This search looks among 10 crystals that contain germanium for one with a band gap of 4.59 eV, within 0.20 eV. Candidates are calculated one by one with vdW-DF-cx in VASP. The structures used here were relaxed with PBEsol before these calculations were made. The following table lists the candidates with their mean atomic mass, known beforehand.

| candidate | structure | mean atomic mass (u) |
|---|---|---|
| Si3GeSn2 | Imm2 | 65.7 |
| Si8GeSnC10 | Pm | 26.8 |
| MnCoGe2 | C2/m | 64.8 |
| Si2GeO6 | C222 | 25.0 |
| MnCoMo2Ge2 | P3m1 | 75.2 |
| SiGeO4 | P2_1/c | 27.5 |
| HfRhGe | P-62m | 118.0 |
| HfGeO4 | P4/nbm | 52.5 |
| ZrGeO4 | P4/nbm | 38.0 |
| MnCr2CoGe2 | P3m1 | 60.5 |

Among crystals that contain germanium, a higher mean atomic mass mostly goes with a smaller band gap. This follows from earlier results and guides the search.

The search begins with MnCoGe2. Its band gap is 0.00 eV. This is under the target. Next is Si2GeO6, with a lower mean atomic mass of 25.0 u. The result is 4.72 eV. The value fits the target within the tolerance. The search ends after two runs.